We have been determining, by calculation with HSE06@PBE in GPAW 26.7.0, which biaxial strain in its plane gives SnSe (single layer) a band gap of 1.07 eV to within 0.02 eV. Structural relaxation had already been carried out with PBE before these values were calculated. Our runs are restricted to -2, -1, 0, +1 and +2 %, which means any answer must come from among these points.

A first run at 0 % yielded 1.35 eV. That was higher than wanted, but one run could not show which way to go, so we probed at +1 % as well and found 1.45 eV.

A straight line through the last two runs reaches the target at about -2.8 %. The nearest available setting is -2 %, and the run there gave 1.06 eV. This lies within the tolerance, so the search ended here after three runs.